Searching crystals of space group P6_3mc for a wanted density

The question is which of 12 crystals of space group P6_3mc has a density of 7.54 g/cm³, to within 0.20 g/cm³. To answer it, we calculate the density candidate by candidate, using vdW-DF-C09 in SIESTA.

The mean atomic mass is already known for every candidate. Here it is:

```
candidate,mean atomic mass (u)
ZnS,48.7
SrReO3,64.4
In2TeSe,109.1
CdS,72.2
LaAuSn,151.5
SiC,20.0
HgS,116.3
Al2TeSe,65.1
LaAuGe,136.2
LuCuSn,119.1
Ga2TeSe,86.5
LiFeN,25.6
```

Earlier results for crystals of space group P6_3mc show that those with a higher mean atomic mass mostly have a higher density. We use this to guide our choice.

We begin with CdS, and the result is 4.79 g/cm³.

Too low. So we look for a higher mean atomic mass and choose HgS, at 116.3 u. Its result is 7.47 g/cm³.

That is the crystal we wanted. The search ends here.